At which share of Se replaced by Te does the band gap of PdPtSe2S2 (single layer) come to 1.090 eV, within 0.007 eV? We answer this with PBEsol calculations in GPAW. Calculations are available only at 0, 25, 50, 75 and 100 %.

The calculation at 50 %, the starting point, gives 1.166 eV. This is above the target, and a single run does not show which way to move, so a second run is made at 100 %. It gives 1.089 eV. This value falls within the tolerance, and no further runs are needed. By interpolating between the runs, we estimate that exactly 1.090 eV corresponds to about 99.4 %.